### Search over biaxial strain in the (11-20) plane for a prescribed mean nearest-neighbour distance of MgB2 (P6/mmm)

Objective: find the biaxial strain in the (11-20) plane at which the mean nearest-neighbour distance of MgB2 (P6/mmm) reaches 2.0031 Å within 0.0020 Å. Each run is a PET-OMat-S calculation in UPET. Runs are available only at the following settings: -2.4, -1.6, -0.8 and 0 %.

Run 1, at -1.6 %: 1.9902 Å. Because stretching a crystal usually moves its atoms apart, and the value obtained so far is too low, the search moves to 0 %. This run gives 2.0191 Å. A straight line through the last two runs reaches the target at about -0.89 %. The nearest available setting is -0.8 %, which gives 2.0042 Å. This value lies within the tolerance around the target of 2.0031 Å, so the search stops here.